**Which of the films that contain phosphorus has the wanted electron affinity?**

The task is to find which of 11 films that contain phosphorus has an electron affinity of 4.1 eV, within 0.1 eV. For this, the electron affinity of one candidate after another is calculated with r2SCAN, using VASP.

The table below gives the band gap for each candidate, as obtained in earlier calculations.

| candidate | crystal structure | film | band gap (eV) |
|---|---|---|---|
| Ba3P4(010) | Fdd2 | 4.6 Å | 1.20 |
| In2AsP(11-20) | P3m1 | 8.4 Å | 1.61 |
| Al3AsPN(11-20) | P3m1 | 3.7 Å | 2.08 |
| Al3GaIn2As3P3(010) | Cm | 6.1 Å | 0.84 |
| Ga2In3P5(100) | C2 | 13.5 Å | 1.43 |
| Al3In2P5(11-20) | R3m | 8.0 Å | 1.72 |
| InBP2(11-20) | R3m | 3.6 Å | 1.42 |
| Ga6As5P(010) | Cm | 6.0 Å | 0.56 |
| GaP(10-10) | wurtzite | 6.6 Å | 1.76 |
| Cd2PCl(11-20) | P3m1 | 8.6 Å | 1.18 |
| B3AsP2(11-20) | P3m1 | 8.1 Å | 0.78 |

In earlier results for films that contain phosphorus, crystals with a larger band gap mostly showed a smaller electron affinity. Candidates are therefore picked with this trend in mind.

1. To begin with, the electron affinity of GaP(10-10) is calculated. It is 3.8 eV.
2. The value is too low. The next candidate is therefore Al3In2P5(11-20), whose band gap of 1.72 eV is smaller, and 4.1 eV is found for it.

The crystal that was sought has thus been found.